Setting the share of Se replaced by S so that BeSe (zinc blende) has the required mean nearest-neighbour distance

The mean nearest-neighbour distance of BeSe (zinc blende) is to be brought to 2.1827 Å, within 0.0070 Å, by choosing the share of Se replaced by S. Each run is a PET-OMat-S calculation in UPET 0.3.1. We may carry out runs at 0, 25, 50, 75 and 100 % and at no intermediate or additional settings.

A first calculation at 100 % yields 2.1120 Å. Since the first run was already at an end of the range and came out too low, all remaining settings lie on one side. 75 % is next and gives 2.1353 Å. A straight line through the last two runs reaches the target at about 24 %. The nearest available setting is 25 %, which gives 2.1793 Å. That is close enough to the target, so we stop here.